A target maximum zone-centre phonon frequency without LO shift among elemental crystals

Among 9 elemental crystals, I looked for one with a maximum zone-centre phonon frequency without LO shift of 196.73 cm⁻¹, give or take 8.00 cm⁻¹. Each candidate was calculated separately with EAM in LAMMPS.

Here is the mean nearest-neighbour distance for each candidate, taken from earlier calculations:

```json
[
  {"candidate": "Ag", "structure": "P6/mmm", "mean nearest-neighbour distance (Å)": 2.735},
  {"candidate": "Pd", "structure": "P6_3/mmc", "mean nearest-neighbour distance (Å)": 2.744},
  {"candidate": "Re", "structure": "hcp", "mean nearest-neighbour distance (Å)": 2.740},
  {"candidate": "Co", "structure": "hcp", "mean nearest-neighbour distance (Å)": 2.495},
  {"candidate": "Ti", "structure": "P6/mmm", "mean nearest-neighbour distance (Å)": 2.725},
  {"candidate": "Ta", "structure": "P6/mmm", "mean nearest-neighbour distance (Å)": 2.720},
  {"candidate": "Au", "structure": "hcp", "mean nearest-neighbour distance (Å)": 2.876},
  {"candidate": "Pb", "structure": "hcp", "mean nearest-neighbour distance (Å)": 3.489},
  {"candidate": "Ni", "structure": "P6_3/mmc", "mean nearest-neighbour distance (Å)": 2.482}
]
```

What helps here is that, in earlier results for elemental crystals, a larger mean nearest-neighbour distance has mostly come with a lower maximum zone-centre phonon frequency without LO shift. So the mean nearest-neighbour distance can guide which one to check.

1. The first candidate is Ti, and its maximum zone-centre phonon frequency without LO shift comes out at 284.62 cm⁻¹.
2. That's above the target. Next is Au, whose mean nearest-neighbour distance is larger at 2.876 Å, and it gives 117.09 cm⁻¹.
3. The linear estimate from the last two results is a mean nearest-neighbour distance of about 2.804 Å. Pd (P6_3/mmc) comes closest among those left, with 2.744 Å, and gives 209.69 cm⁻¹.

After three runs, I have to report that the search came up empty. The results and the search rule both point to a mean nearest-neighbour distance somewhere between 2.744 Å and 2.876 Å, and there's no untried candidate in that interval. Pd (P6_3/mmc)'s value of 209.69 cm⁻¹ was the nearest we got.